There are 10 crystals of space group C2 to choose from. The aim is a band gap of 5.750 eV, within 0.300 eV. Candidates are calculated one after the other with HSE06 in the unnamed code. Before these calculations, the structures were relaxed with another method. That method was PBEsol. Before the search, the mean atomic mass is known for all candidates. Here are the values.

```
candidate,mean atomic mass (u)
CsCuH2O2,38.41
LaYSi2O7,36.00
Cu5Sn,72.74
Ag5Sn,109.68
GeC3O8,19.72
HfSi2O6,36.74
Au5Sn,183.93
LuScGe2O7,43.38
LaYGe2O7,44.10
Y2TaNbO8,48.30
```

Earlier results for crystals of space group C2 help here. In them, mean atomic mass and band gap mostly move in opposite directions. The choice of candidate follows from this.

First, LaYSi2O7 is calculated. Its band gap is 6.519 eV.

The value lies above the target. So the next candidate should have a higher mean atomic mass. We take Y2TaNbO8, whose mean atomic mass is 48.30 u. The result is 5.226 eV.

A linear estimate suggests a mean atomic mass of about 43.32 u. No remaining candidate is closer to this than LuScGe2O7, at 43.38 u. The calculation gives 5.875 eV.

The result lies within the tolerance. So this is the crystal sought.